At which strain along [001] under uniaxial stress does the band gap of CaF2 (fluorite) reach 10.626 eV, within 0.004 eV? G0W0@PBE calculations in ABINIT answer this. Before these calculations, PBEsol relaxes the crystal structures. Runs are possible at 0, +0.5, +1 and +1.5 %, and at no other setting.

We start at 0 % and obtain 10.681 eV. The run at the extreme setting returns a value above the target. This leaves settings on one side only, and the next candidate there is +0.5 %. It yields 10.652 eV.

A linear estimate puts the target at about +0.95 %. The closest available setting is +1 %, which yields 10.629 eV. This matches the target 10.626 eV within the tolerance, so no further run is needed. The search uses three runs.